Finding a chosen formation energy among crystals that contain gallium

Which of these 10 crystals that contain gallium has a formation energy of -0.3077 eV/atom, within 0.0400 eV/atom? The formation energy is calculated with PBE in CP2K 2026.2, one candidate at a time.

Each candidate's mean atomic mass is already available, as listed here.

\begin{tabular}{lr}
\hline
candidate & mean atomic mass (u) \\
\hline
YAl2GaO6 (R32) & 30.9 \\
SrAl2Ga2 (Imm2) & 56.2 \\
GaB2Sb2As (Imm2) & 68.3 \\
YGaN2 (Cm) & 46.7 \\
LiGaTeS (P3m1) & 59.1 \\
GaIn2As2P (P3m1) & 80.0 \\
Ga3Ge (P6\_3/mmc) & 70.4 \\
GaIn5As3P3 (P31m) & 80.1 \\
Zn2Ga2Au (Ccc2) & 93.4 \\
Ga3In2SbAs4 (R3m) & 86.0 \\
\hline
\end{tabular}

Earlier results for crystals that contain gallium show that those with a higher mean atomic mass mostly have a higher formation energy, which helps guide the choice.

The first candidate is GaIn5As3P3, and its formation energy comes out as -0.2475 eV/atom. To bring the value down, a crystal with a lower mean atomic mass is needed. Ga3Ge, with a mean atomic mass of 70.4 u, gives 0.1163 eV/atom. The result for Ga3Ge moved away from the target, against the rule of thumb, so the mean atomic mass is not all that counts. The search goes on. Since the result is above the target, a crystal with a lower mean atomic mass comes next. SrAl2Ga2, at 56.2 u, gives -0.3303 eV/atom. This is the crystal that was being looked for, so the search ends here.